**Searching crystals with the rock-salt structure for a chosen Debye temperature**

The goal is a crystal with a Debye temperature of 305.55 K, within 10.00 K, from a pool of 10 crystals with the rock-salt structure. Calculations with PBE+D3(BJ), run in GPAW 26.7.0, check the candidates one by one. From earlier calculations, the volume per atom of each candidate is already known:

| candidate | volume per atom (Å³) |
|---|---|
| RbCl | 35.66 |
| KBr | 35.13 |
| CdS | 19.83 |
| LiBr | 19.52 |
| KI | 42.93 |
| ZnSe | 18.40 |
| InSe | 24.77 |
| LiCl | 15.94 |
| ZnO | 9.87 |
| LiI | 25.21 |

The search is guided by earlier results for crystals with the rock-salt structure, in which a larger volume per atom usually came with a lower Debye temperature.

The search starts with LiBr, whose Debye temperature turns out to be 293.20 K. Since the result is too low, the search turns to ZnSe, whose volume per atom is smaller at 18.40 Å³. Its result is 312.56 K. That is close enough to the target to end the search, after two runs, with this crystal.